Which of 14 crystals of space group P3m1 has a transverse speed of sound of 2.13 km/s, to within 0.08 km/s? The transverse speed of sound is calculated for one candidate after another with LDA in CP2K. From earlier calculations, mean nearest-neighbour distance is already known for each candidate:

```
candidate	mean nearest-neighbour distance (Å)
Ga2InP3	2.3652
Hg4TeSe3	2.6541
Zn2HgSeS2	2.3657
In2AsP	2.5551
AlGa2SbAs2	2.4646
GeSnSeS	2.6141
Al2InAsP2	2.4111
Al3AsPN	2.1303
In3AsP2	2.5426
Al2InSbAs2	2.5257
AlCuAg	2.5697
Ga3AsP2	2.3527
HgZnTe2	2.6656
Al3AsP2	2.3637
```

For crystals of space group P3m1, earlier results indicate that transverse speed of sound mostly falls where mean nearest-neighbour distance is larger. The search uses this to pick candidates.

The search begins with Al3AsP2, which gives 4.02 km/s. Too high. Next is HgZnTe2, whose mean nearest-neighbour distance of 2.6656 Å is larger, with a result of 1.62 km/s. From the last two results, a straight line points to a mean nearest-neighbour distance of about 2.6014 Å. Closest to that is GeSnSeS, with 2.6141 Å, which gives 1.75 km/s. Joining the last two results by a straight line gives a mean nearest-neighbour distance of about 2.4636 Å. AlGa2SbAs2, with 2.4646 Å, is nearest among those left and yields 2.76 km/s. Next, In2AsP is chosen, since its mean nearest-neighbour distance of 2.5551 Å lies nearest to the 2.5579 Å given by a straight line through the last two results. It gives 2.37 km/s. Joining the last two results by a straight line gives a mean nearest-neighbour distance of about 2.6108 Å. AlCuAg, with 2.5697 Å, is nearest among those left and yields 2.29 km/s. With six runs completed, the search comes to an end without finding the wanted crystal. Both the results and the rule behind the search point to a mean nearest-neighbour distance between 2.5697 Å and 2.6141 Å. Among the candidates not yet computed, none has a value in that interval. The best result remains AlCuAg's, with 2.29 km/s.